At which pressure does the lattice parameter c of MgH2 (rutile) come to 2.940 Å, within 0.004 Å? To answer this, CHGNet 0.3.0 calculations are run in the chgnet package at several settings. Runs are available only at the following settings: 0, 4, 8 and 16 GPa.

The starting point is 0 GPa, and the result there is 2.979 Å.

The current result is too high. Since pressure usually shortens the lattice parameters, the next setting is chosen on the side that corrects this, which is 8 GPa. It gives 2.917 Å.

The last two results define a straight line that reaches the target at about 5.0 GPa. Since the closest setting available is 4 GPa, the next run uses it and gives 2.941 Å.

That is close enough to the target of 2.940 Å, and the search stops after three runs.